We search 16 crystals of four elements for an effective hole mass of 2.600 mₑ, within 0.100 mₑ, calculating one candidate after another with r2SCAN as implemented in VASP. From earlier calculations, we have the following values of band gap for the candidates.

```
candidate    structure  band gap (eV)
In2Ag2Te3S          C2           0.57
Al2Ga2InAs5        R3m           0.72
NaZr2BiO6           R3           3.66
Ag6AsPS6            R3           1.40
MgZnHgS3          P3m1           1.28
AlGaIn4P6           Cm           1.43
AlGa5SbAs5          P2           0.83
Mg5Hg2Te6Se       Imm2           1.62
MgCdGe2As4         I-4           0.70
Al5InAs5P           Pm           1.51
ScAl2In2N5       I-4m2           1.51
Al3Ga5P4N4          P1           0.78
Si2GeCO8            C2           5.45
ZrGe2SnO6           Pm           2.70
Zn5Te2Se2S        Imm2           1.55
Zn2GaAgSe4       I-42m           1.25
```

The choice is guided by earlier results for crystals of four elements: those whose band gap is larger mostly have an effective hole mass that is larger. The first candidate is Al3Ga5P4N4, with an effective hole mass of 0.455 mₑ. The last result is too low, which points to a crystal with a larger band gap. For ZrGe2SnO6, with 2.70 eV, we get 1.185 mₑ. Since the result is below the target, the next candidate should have a larger band gap. We pick Si2GeCO8 (5.45 eV), which gives 2.564 mₑ. This is the crystal we were looking for, so the search stops here.